This search varies the share of Zn replaced by Cd for ZnO (zinc blende). The target Debye temperature is 263 K, within 6 K. Each run is a calculation with SevenNet-0 in SevenNet. The available settings are 0, 25, 50 and 75 %. No other setting can be run.

The search starts at 25 %. The result is 331 K. The result lies above the target. A second run at 75 % is needed to find the direction. It gives 262 K. The result is close enough to the target. No further run is needed.